The question is which of 11 crystals that contain carbon has a maximum instantaneous d-shell moment of 1.78 μB, within 0.01 μB. The maximum instantaneous d-shell moment is calculated with PBEsol+DMFT in w2dynamics, one candidate at a time. The crystal structures had been relaxed with r2SCAN before these calculations. DMFT describes the paramagnet at 600 K. For each candidate, the maximum lasting d-shell moment is known from previous calculations:

```
candidate         max. lasting moment of a d shell (μB)
Mo2C (P-31m)                                       0.08
NbWSi2C4 (P3m1)                                    0.06
Zr2Mo2C3N (R-3m)                                   0.18
Cr4BC (I422)                                       0.22
Ti2GaC (R-3m)                                      0.00
TaNbC2 (P-6m2)                                     0.05
NbSi3C4 (P3m1)                                     0.14
Ta4NbC4 (I4/m)                                     0.13
HfTaNb2C2 (P3m1)                                   0.07
HfV2SiC4 (P3m1)                                    0.31
Ni3C (R-3c)                                        0.06
```

In earlier results for crystals that contain carbon, the maximum instantaneous d-shell moment was mostly larger where the maximum lasting d-shell moment was larger. I took this as the guide for the search.

1. The search begins with NbWSi2C4, whose maximum instantaneous d-shell moment is 1.63 μB.
2. Too low. I moved to a larger maximum lasting d-shell moment with NbSi3C4 (0.14 μB), which gives 1.63 μB.
3. Since the value is too low, the next choice is Cr4BC, whose maximum lasting d-shell moment is larger at 0.22 μB. The result is 1.90 μB.
4. The last two results give a linear estimate of about 0.18 μB for the maximum lasting d-shell moment. Among the remaining candidates, Zr2Mo2C3N is nearest at 0.18 μB. It gives 1.77 μB.

This crystal is the one being sought, so the search ends after four runs.